Among 12 films that contain strontium, a crystal with a surface energy of 0.850 J/m², within 0.040 J/m², is sought. Candidates are calculated one after the other with PBEsol in Quantum ESPRESSO.

For each candidate, the mean nearest-neighbour distance has been determined in earlier calculations. These values are collected in the table below.

| candidate | crystal structure | film | mean nearest-neighbour distance (Å) |
|---|---|---|---|
| SrCl2(111) | fluorite | 16.0 Å | 2.9816 |
| SrSiN2(010) | P2_1/c | 7.3 Å | 1.8891 |
| Sr2CrO4(001) | I4/mmm | 18.8 Å | 2.0828 |
| Sr3AlN3(0001) | P6_3/m | 8.0 Å | 2.1564 |
| BaSrPI(11-20) | R3m | 9.2 Å | 3.0325 |
| SrCa3O4(11-20) | R-3m | 3.4 Å | 2.1592 |
| Sr3As4(010) | Fdd2 | 4.4 Å | 2.7545 |
| CsSrBr3(100) | Pnma | 8.4 Å | 3.0337 |
| BaSr(010) | Cmmm | 6.7 Å | 4.0037 |
| SrSi2(001) | P4_332 | 9.7 Å | 2.6284 |
| SrO(110) | rock salt | 7.2 Å | 2.3631 |
| Sr2CuO4(001) | I4/mmm | 6.1 Å | 2.0990 |

In choosing candidates, use is made of earlier results for films that contain strontium, in which a lower surface energy was mostly found where the mean nearest-neighbour distance was larger.

A first calculation was made for SrCl2(111), giving 0.208 J/m². Since the result was too low, Sr2CrO4(001) was chosen next for its smaller mean nearest-neighbour distance of 2.0828 Å. A value of 0.653 J/m² was obtained. The value is too low. The search moves to a smaller mean nearest-neighbour distance. For SrSiN2(010), with 1.8891 Å, the result is 1.616 J/m². The search has been concluded without a match. On the basis of the results obtained so far and the rule used to guide the search, the wanted crystal is expected to have a mean nearest-neighbour distance between 1.8891 Å and 2.0828 Å, but none of the untried candidates falls in that range. The closest result, 0.653 J/m², was obtained for Sr2CrO4(001).